At which pressure does the volume per atom of SiC (zinc blende) come to 9.542 Å³, within 0.002 Å³? This question is addressed by Tersoff calculations performed with LAMMPS 22 Jul 2025. Runs are available exclusively at 0, 5, 10 and 15 GPa, and no intermediate settings were examined.

Starting at 0 GPa, we obtain 9.797 Å³.
The present value is too high. Because pressure lowers the volume per atom, the appropriate next setting is 10 GPa, and this yields 9.543 Å³.
The target is reproduced within the tolerance, and the search terminates at this point.